Searching among crystals that contain gallium for a crystal with a chosen minimum direct gap

Target for this search: a minimum direct gap of 3.062 eV, within 0.100 eV, among 16 crystals that contain gallium. Candidates are calculated in turn with HSE06 in PySCF 2.15.1. As input, the calculations used structures previously relaxed with PBEsol.

The table gives the known mean atomic mass of every candidate.

| candidate | structure | mean atomic mass (u) |
|---|---|---|
| Ga4Sb3As | I-42m | 90 |
| Ga3AlN4 | P-43m | 37 |
| AlGaIn2As4 | Cm | 78 |
| Ga4Sb2AsP | Pm | 79 |
| ScAlGaN3 | P3m1 | 31 |
| GaInP2 | P-4m2 | 62 |
| Ga3InSb4 | P-4m2 | 101 |
| GaAlN2 | Pmc2_1 | 31 |
| GaN | wurtzite | 42 |
| GaInN2 | P3m1 | 53 |
| Ga4As3P | P-4m2 | 67 |
| GaAlP2 | P-4m2 | 40 |
| AlGaIn2As4 | Pm | 78 |
| Ga3As2P | P3m1 | 65 |
| Al2GaN3 | P-3m1 | 28 |
| Ga2InAs3 | Imm2 | 80 |

Guiding the choice is a rule from earlier results for crystals that contain gallium: as mean atomic mass rises, minimum direct gap mostly falls.

1. The first candidate is Ga3AlN4, with a minimum direct gap of 3.534 eV.
2. Since the result is above the target, GaN is chosen next for its higher mean atomic mass of 42 u. Its result is 3.038 eV.

The search is complete after two runs, since this crystal meets the target.